A band gap to order: picking from crystals that contain aluminium

The search covers 11 crystals that contain aluminium, looking for one with a band gap of 1.83 eV, within 0.10 eV. Each candidate is calculated separately with MS2 in GPAW 26.7.0. These calculations start from structures that had already been relaxed with LDA. We already have the mean atomic mass of each crystal, as listed here.

```
candidate,mean atomic mass (u)
AlP (wurtzite),29.0
Al3AsP2 (I-4m2),36.3
Al3Ga5Sb3As2N3 (P3m1),61.7
AlCuSe2 (I-42d),62.1
ZnAlGaS4 (I-4),41.5
AlB3P4 (P-43m),22.9
Al2GaInS6 (Cm),43.1
Al2GaInO6 (Cm),33.5
AlGa2P3 (P3m1),43.2
NbAlRu2 (P4/mmm),80.5
AlN (wurtzite),20.5
```

Among crystals that contain aluminium, a higher mean atomic mass has mostly gone with a smaller band gap in earlier results, and the search uses this to pick candidates.

The first candidate is ZnAlGaS4, with a band gap of 3.45 eV. The result lies above the target. We move to a crystal with a higher mean atomic mass, AlCuSe2 (62.1 u), and get 1.51 eV. A straight line through the last two results puts the target at a mean atomic mass of about 58.7 u. Of the crystals left, Al3Ga5Sb3As2N3 comes nearest, at 61.7 u, and gives 0.00 eV. The value for Al3Ga5Sb3As2N3 moves the wrong way, showing that more than mean atomic mass matters. The search carries on. Since the result is too low, the search turns to Al2GaInS6, whose mean atomic mass is lower at 43.1 u. Its result is 2.75 eV. A linear estimate from the last two results points to a mean atomic mass near 49.3 u. The closest remaining candidate is AlGa2P3, with 43.2 u, and its result is 1.85 eV. The value lies within the tolerance, which makes this crystal the answer to the search.